# Finding a crystal with a target electron affinity among films that contain zinc

Using PBE in Quantum ESPRESSO, we compute the electron affinity of 10 films that contain zinc one by one until a candidate reaches 3.85 eV within 0.10 eV.

Earlier calculations provide the mean nearest-neighbour distance of each candidate, listed in the following table.

| candidate | crystal structure | film | mean nearest-neighbour distance (Å) |
|---|---|---|---|
| MgZnSeS(11-20) | P3m1 | 8.1 Å | 2.3722 |
| ZnSnN2(11-20) | R3m | 6.8 Å | 1.9962 |
| ZnSnO3(100) | C2/m | 6.3 Å | 1.9790 |
| ZnHgBiBr(11-20) | P3m1 | 9.4 Å | 2.6930 |
| Sr2ZnCdP2F2(100) | – | 8 Å, Cd at the surface | 2.4301 |
| Sr2MgZnP2F2(100) | – | 8 Å, Mg at the surface | 2.4109 |
| InGaZnO4(11-20) | R3m | 8.4 Å | 1.9678 |
| MgZn3O4(010) | Amm2 | 11.9 Å | 1.9283 |
| ZnGeO3(11-20) | R3c | 5.1 Å | 1.8651 |
| MgZnCdO3(11-20) | P3m1 | 10.1 Å | 1.9866 |

The choice of candidates follows a trend seen in earlier results for films that contain zinc. In these, a larger mean nearest-neighbour distance usually comes with a smaller electron affinity.

Our first calculation, for MgZn3O4(010), gives 5.79 eV.

The value exceeds the target. We therefore choose Sr2ZnCdP2F2(100), whose mean nearest-neighbour distance is larger at 2.4301 Å, and obtain 3.05 eV.

A linear estimate from the last two results places the target near a mean nearest-neighbour distance of 2.2836 Å. The nearest remaining candidate, MgZnSeS(11-20) with 2.3722 Å, yields 3.59 eV.

The value falls short of the target. We therefore choose ZnSnN2(11-20), whose mean nearest-neighbour distance is smaller at 1.9962 Å, and obtain 4.94 eV.

The results to date and the search rule narrow the mean nearest-neighbour distance of the wanted crystal to the range from 1.9962 Å to 2.3722 Å. No candidate that we have not yet tried falls within it, so the search stops after four runs. The closest value comes from MgZnSeS(11-20), at 3.59 eV.